The search covers 10 crystals of space group P2_1, looking for a density of 5.06 g/cm³ within 0.20 g/cm³. I calculated the density for one candidate at a time, with PBEsol in VASP 6.6.1. Before starting, we already had the mean atomic mass for all candidates, given in the following table.

| candidate | mean atomic mass (u) |
|---|---|
| AlNO4 | 17.5 |
| VWO4 | 49.8 |
| TiMnSi2 | 39.7 |
| In4Se3S | 91.0 |
| NiRuSiGe | 65.1 |
| CaLiSnHO4 | 28.8 |
| Co2As2PCl | 55.7 |
| Co2SbAsS2 | 63.1 |
| NbVO4 | 34.6 |
| Ge2PN3 | 36.4 |

Among crystals of space group P2_1, a higher mean atomic mass has mostly gone with a higher density in earlier results. I used that to guide the choice.

Starting with AlNO4, the calculated density is 2.62 g/cm³. This is less than the target, which points toward a higher mean atomic mass. TiMnSi2, with 39.7 u, gives 5.13 g/cm³. This crystal is the answer, since its result is within the tolerance of the target.